Finding a crystal with a given formation energy among crystals that contain tantalum

The task is to find, among 11 crystals that contain tantalum, one with a formation energy of -0.6105 eV/atom, within 0.0700 eV/atom. Candidates are calculated one after another with PBEsol in Quantum ESPRESSO.

Earlier calculations provide the mean nearest-neighbour distance of all candidates, listed here.

| candidate | structure | mean nearest-neighbour distance (Å) |
|---|---|---|
| TaSi2 | fluorite | 2.595 |
| TaNbVSbO10 | Pm | 1.834 |
| TaCu3 | Cu3Au type | 2.656 |
| Ta3CN2 | Imm2 | 2.083 |
| Hf2TaC3 | I4/mmm | 2.245 |
| TaAlCoRu | P4mm | 2.587 |
| Ta3VN4 | P-6m2 | 2.166 |
| TaMnB2 | Amm2 | 2.035 |
| Ti2TaVSi8 | C222 | 2.499 |
| TaAlCoRu | Pmmm | 2.595 |
| Ta2Al3 | P4/m | 2.694 |

Earlier results for crystals that contain tantalum show that those with a larger mean nearest-neighbour distance mostly have a higher formation energy, and we use this to guide the choice.

First, Ta3CN2 is calculated, with a result of -1.0292 eV/atom. This is too low, so we move to a crystal with a larger mean nearest-neighbour distance: Hf2TaC3, with 2.245 Å. It gives -0.9290 eV/atom. The result lies below the target, so we pick TaAlCoRu (P4mm), whose mean nearest-neighbour distance of 2.587 Å is larger. Its result is -0.4790 eV/atom. We next take Ti2TaVSi8, whose mean nearest-neighbour distance of 2.499 Å is closest to the linear estimate of 2.487 Å from the last two results. It gives -0.6206 eV/atom. The result is within the tolerance, so this is the crystal we were looking for.